The target is a Young's modulus of 123.5 GPa, within 4.0 GPa. The candidates are 14 crystals that contain indium. Each run uses MACE-MPA-0 in MACE 0.3.16 on one candidate. Earlier calculations give the volume per atom for every candidate. They are listed below.

| candidate | structure | volume per atom (Å³) |
|---|---|---|
| Ga5InAs4P2 | R3 | 23.73 |
| ScInSiGeO7 | P1 | 12.68 |
| In2NiAg | P2/m | 20.42 |
| InSnPS6 | R3 | 21.27 |
| AlGaIn2As4 | P-42m | 26.58 |
| LiInAgPd | F-43m | 17.12 |
| Al3InNi2 | Fmm2 | 15.09 |
| Al6GaInN8 | C2/m | 9.26 |
| InPb2N | P6_3/mmc | 24.42 |
| ScZn3InO6 | R3m | 12.92 |
| In4As3P | P-43m | 28.87 |
| AlInHgO4 | R3m | 12.95 |
| MgSc2In2CdO8 | Pm | 13.77 |
| Li2InCu | F-43m | 15.98 |

Within crystals that contain indium, the Young's modulus is mostly lower where the volume per atom is larger. This rule from earlier results directs the search.

The first candidate is In4As3P. Its Young's modulus comes out as 59.7 GPa. This result is too low. A crystal with a smaller volume per atom is therefore next. This is Ga5InAs4P2, with a volume per atom of 23.73 Å³. It gives 82.8 GPa. The straight line through the last two results points to a volume per atom of about 14.67 Å³. The next candidate is Al3InNi2, at 15.09 Å³. Its value is 120.5 GPa. The target of 123.5 GPa is reached within the tolerance. This crystal is the answer, found after three runs.